I want the biaxial strain in the (110) plane that brings the volume per atom of MgO (rock salt) to 10.00 Å³, within 0.03 Å³, and I find it through PET-OMat-S calculations in UPET. Runs are possible at 0, +1.2, +2.4 and +3.6 %, and at no settings outside this list.

At 0 %, the first calculation yields 9.64 Å³. So far the result has been too low. Stretching a crystal usually gives it more volume, which is why I chose +1.2 % for the next run. The result was 9.83 Å³. A linear estimate from the last two runs puts the target near +2.3 %, so I run at +2.4 %, the closest setting available. It gives 10.02 Å³. That is within the tolerance, so the search stops here.